# Finding the biaxial strain in the (100) plane that gives NiPtGe2 (Pm) a set in-plane stress

We want the biaxial strain in the (100) plane at which the in-plane stress of NiPtGe2 (Pm) reaches 2.2 GPa, within 0.4 GPa. PET-OMat-S calculations in UPET 0.3.1 answer this. We restrict the search to the settings we can compute, which are -2.4, -1.2, +1.2 and +2.4 %.

At -1.2 % the calculation gives -2.3 GPa. Here more stretching needs more tensile stress. Our result is too low, so +2.4 % is the sensible next step. It yields 3.9 GPa. We draw a straight line through the last two results. It hits the target near +1.4 %. We run at +1.2 %, the closest setting, and get 2.1 GPa. This meets the target of 2.2 GPa. The search ends.